Candidates among crystals that contain zinc for a specified minimum direct gap

Question: which of 11 crystals that contain zinc reaches a minimum direct gap of 2.2 eV, within 0.1 eV? I compute candidates one by one using mBJ in VASP 6.6.1. Before these calculations, all structures were relaxed with PBE.

The table shows the mean atomic mass, which is known for all candidates.

\begin{tabular}{lrr}
\hline
candidate & structure & mean atomic mass (u) \\
\hline
MgZn6O7 & Imm2 & 38 \\
MgZn2CdSe4 & Pm & 73 \\
CaZn3Te4 & Amm2 & 93 \\
Zn5Te3Se2 & I-4m2 & 87 \\
Mg2Zn3Te4Se & R3m & 83 \\
ZnIn2Se4 & I-4 & 87 \\
Zn4Se3S & Cm & 66 \\
Mg3Zn4CdSe8 & Pm & 67 \\
ZnSn2PbO6 & Cm & 61 \\
ZnSnAsP & I2\_12\_12\_1 & 72 \\
MgZnO2 & Pmn2\_1 & 30 \\
\hline
\end{tabular}

For crystals that contain zinc, earlier results show mean atomic mass and minimum direct gap mostly moving in opposite directions: a higher mean atomic mass usually means a smaller minimum direct gap. I pick candidates accordingly.

I start with ZnSn2PbO6, which gives 3.3 eV. Above the target, so the next candidate should have a higher mean atomic mass. CaZn3Te4, at 93 u, gives 2.2 eV. This is the crystal I was looking for, so the search ends here.